### Search over pressure for a target minimum direct gap in NaInSe2 (R-3m)

At which pressure does the minimum direct gap of NaInSe2 (R-3m) reach 1.296 eV, within 0.004 eV? Calculations with PBEsol in Quantum ESPRESSO 7.5 answer this question. At present, runs can be set up at 0, 1, 2 and 4 GPa only.

At 0 GPa, the first run gives 1.210 eV. A value that is too low, from a first run at an extreme setting, leaves settings on one side only. Next in line was 2 GPa, which gave 1.280 eV.

Since the last step did not go far enough, 4 GPa is tried next, giving 1.296 eV. The target of 1.296 eV is met within the tolerance, and no further runs are needed.